### Screening crystals of three elements for a target effective hole mass

The question is which of 15 crystals of three elements has an effective hole mass of 3.03 mₑ, within 0.10 mₑ. The effective hole mass is calculated for one candidate at a time with GLLB-SC in GPAW 26.7.0. Structures used here come from an earlier relaxation with PBEsol.

The table below lists the band gap for each candidate, taken from earlier calculations.

```
candidate,band gap (eV)
TiSnS4 (I-4),1.964
HfPtGe (half-Heusler),1.442
Zn4SeS3 (Pm),3.209
Al2GaSb3 (P3m1),0.987
Al2GaSb3 (I-4m2),1.294
Si3CO8 (C2),9.877
HfSiC2 (Cm),1.762
Ga3AsP2 (Cc),2.294
MgPbSe2 (R-3m),1.493
Zn3CdS4 (P-43m),3.243
Li8PtO6 (R-3),3.748
MgSnN2 (I-42d),2.443
RbAu3Se2 (P-3m1),2.562
GaAl3N4 (C2/m),4.397
GeSeS (C2),2.941
```

Guiding the choice is a trend seen in earlier results for crystals of three elements, where a larger band gap mostly goes with a larger effective hole mass.

1. The first candidate is GeSeS, with an effective hole mass of 0.62 mₑ.
2. Too low. Next comes Si3CO8, whose band gap is larger, at 9.877 eV, and its result is 2.99 mₑ.

That value lies close enough to 3.03 mₑ, and this crystal ends the search after two runs.